For SrTiO3 (I4/mcm), the question is which biaxial strain in the (001) plane gives a maximum zone-centre phonon frequency without LO shift of 849.9 cm⁻¹, within 2.0 cm⁻¹. Calculations with MACE-MPA-0+D3(BJ), run in MACE, are used to answer it. Calculations are available only at the following settings: -3, -2, -1 and 0 %.

The search starts at 0 %, and the value there is 824.7 cm⁻¹. Run one used an extreme setting and fell short of the target. With only one direction left to try, -2 % came next and gave 851.3 cm⁻¹. This is within the tolerance, so the search ends here.